## Finding a crystal with a chosen electron affinity among films with (001) faces

Our search covers 11 films with (001) faces. The target is an electron affinity of 1.56 eV with a tolerance of 0.09 eV. Each step is one calculation with PBE in VASP 6.6.1. These results rest on structures relaxed with PBEsol, which is another method than the one used here.

For every candidate, the band gap is already known from earlier calculations. Here they are.

| candidate | crystal structure | film | band gap (eV) |
|---|---|---|---|
| HfO2(001) | rutile | 6.4 Å | 4.25 |
| Mg2ZnO3(001) | I4/mmm | 12.7 Å | 2.20 |
| MgTi2O5(001) | Cmcm | 10.0 Å | 2.26 |
| CsI(001) | rock salt | 15.3 Å | 3.98 |
| Hg2P3Cl(001) | C2/c | 3.7 Å | 1.95 |
| Na3SbSe4(001) | I-43m | 18.5 Å | 1.10 |
| Bi2O3(001) | Pccn | 11.2 Å | 1.73 |
| LiMgN(001) | Pnma | 10.0 Å | 0.42 |
| InSb(001) | Pa-3 | 7.9 Å | 0.50 |
| Si3Ge2(001) | C2/m | 16.0 Å, H-capped | 0.81 |
| NaCl(001) | – | 14 Å, Na at the surface | 5.09 |

In earlier results for films with (001) faces, crystals with a larger band gap mostly show a smaller electron affinity. The choice of candidate follows this trend.

The first candidate is Na3SbSe4(001), which gives 4.52 eV. The value is above the target. We therefore choose NaCl(001), which has a larger band gap of 5.09 eV, and obtain 1.60 eV. That value is near enough to the target, and we stop here with this crystal.